Which of 12 crystals that contain gallium has a transverse speed of sound of 2.47 km/s, within 0.08 km/s? We calculate the transverse speed of sound one candidate at a time with PBEsol in VASP. We start from the volume per atom of the candidates, as found in earlier calculations.

| candidate | volume per atom (Å³) |
|---|---|
| GaP (zinc blende) | 20.1 |
| Zn2Al3GaO8 (R-3m) | 9.7 |
| Al3Ga2InAs3P3 (Cm) | 22.3 |
| Al3Ga3Sb2As3P (Cm) | 24.2 |
| GaAlSb2 (Pmc2_1) | 28.9 |
| ZrGaAu (half-Heusler) | 20.1 |
| GaBAsN (Cm) | 12.5 |
| Sc3GaN4 (I4/mmm) | 10.8 |
| Al2GaCu3O6 (C2/m) | 10.3 |
| Al3GaIn2Sb6 (P3m1) | 30.9 |
| AlGaAsP (I2_12_12_1) | 21.5 |
| Al2GaAs2P (Cm) | 22.0 |

Earlier results for crystals that contain gallium show that those with a larger volume per atom mostly have a lower transverse speed of sound, which guides our choice among them. Starting with GaBAsN, we obtain a transverse speed of sound of 4.10 km/s. The value is above the target. The next candidate should have a larger volume per atom. Al3Ga3Sb2As3P has 24.2 Å³, and it gives 2.90 km/s. By a linear estimate the target lies at a volume per atom of about 28.4 Å³. GaAlSb2 (28.9 Å³) is the nearest candidate left and gives 2.46 km/s. That matches the target of 2.47 km/s, so this is the crystal sought.